Which biaxial strain in the (10-10) plane puts the band gap of GaBO3 (R-3c) where I want it

Target for GaBO3 (R-3c): a band gap of 6.272 eV, within 0.040 eV. I change the biaxial strain in the (10-10) plane and calculate each setting with mBJ in VASP. The crystal structures had been relaxed with r2SCAN before these calculations. For this, I am restricted to runs at 0, +1, +2 and +3 %.

Run 1 at 0 %: 6.352 eV.

My starting point was already at the end of the range, and the result there was too high. That leaves only one direction to go, so the next run was +1 %, which gave 6.166 eV.

No setting hits the target. 0 % and +1 % are neighbours, and 6.272 eV lies between their results, but neither is within tolerance. The closest is 0 % with 6.352 eV. A straight line between the two reaches 6.272 eV at about +0.4 %.